The question is which of 12 crystals that contain titanium reaches a density of 6.97 g/cm³, give or take 0.20 g/cm³. Each candidate gets its own PBEsol calculation in GPAW 26.7.0.

What we do know up front is the mean atomic mass of every candidate:

```
candidate     structure  mean atomic mass (u)
HfTi8              Amm2                 62.38
BaSrHfTiO6        F-43m                 54.73
HfTiF6            Fm-3m                 42.54
TiNiSi            P-62m                 44.88
HfTi2Pb3S9         Cmmm                 78.96
Ti2TaNbV4Si8       Amm2                 49.88
TiS2              Fd-3m                 37.33
SrTi2SnO6        P4/mmm                 39.81
Hf2TiCN2           Imm2                 74.15
BaSrTi2O6        P4/mmm                 41.67
Ti3Al6Ni2W         P2/m                 50.56
ZrTiPb2O6           R3m                 64.95
```

In crystals that contain titanium, the trend from earlier results is that the density is mostly higher where the mean atomic mass is higher. We'll let that guide the choice.

We start with SrTi2SnO6, and its density comes out at 5.56 g/cm³. This is too low. A crystal with a higher mean atomic mass is next. This is Ti2TaNbV4Si8, with a mean atomic mass of 49.88 u. It gives 5.88 g/cm³. Since the result is below the target, we pick BaSrHfTiO6 with its higher mean atomic mass of 54.73 u. That gives 6.89 g/cm³. So the search stops here: this crystal is the one, found after three runs.